At which biaxial strain in the (11-20) plane does the mean nearest-neighbour distance of Pr2O3 (P-3m1) reach 2.316 Å, within 0.002 Å? Calculations with PBEsol in VASP 6.6.1 are used to answer this question. Calculations are available only at the following settings: -3.6, -2.4, -1.2 and 0 %.

A first calculation at −3.6 % yields 2.303 Å. It is well established that stretching a crystal usually moves its atoms apart. As the current result was too low, the setting −2.4 % was the sensible next choice, and it returned 2.317 Å. The result falls within the tolerance, which concludes the search. An interpolation between the calculated points places the exact value of 2.316 Å near −2.49 %.